## Search for the pressure that sets the change in volume per atom of AsF5 (I4/m)

For AsF5 (I4/m), the pressure is sought at which the change in volume per atom equals -4.510 % to within 0.400 %. Each run uses SevenNet-l3i5+D3(BJ) in SevenNet 0.13.0. Calculations are available only at 0.5, 1, 1.5 and 2 GPa.

The search begins at 2 GPa, with a result of -12.062 %. The first run sat at the limit of the available settings and fell short of the target. The next run, with 1.5 GPa, gives -9.877 %. A linear estimate from the last two runs places the target near 0.27 GPa. The closest setting that can be run is 0.5 GPa, and it gives -4.255 %. This run is within the tolerance, and the search concludes after three runs.